Our aim is an electron affinity of 3.958 eV for SiO2 (rutile), within 0.008 eV. The setting to vary is the thickness of a film with (100) faces, and each run is a PBEsol calculation in GPAW 26.7.0. Runs can be done at 6.3, 10.5, 14.7 and 18.9 Å, but not at any setting in between or beyond.

Our starting point is 6.3 Å, which gives 4.183 eV. The first run used the setting at one end of the range, and its value came out too high. That leaves only settings on one side, so the next run uses 10.5 Å. It gives 4.032 eV.

The direction was right, but the step fell short. Continuing to 14.7 Å gives 3.977 eV. The change helped, just not enough, so we push on to 18.9 Å. The result there is 3.958 eV. That is close enough to the target of 3.958 eV, so the search ends after four runs.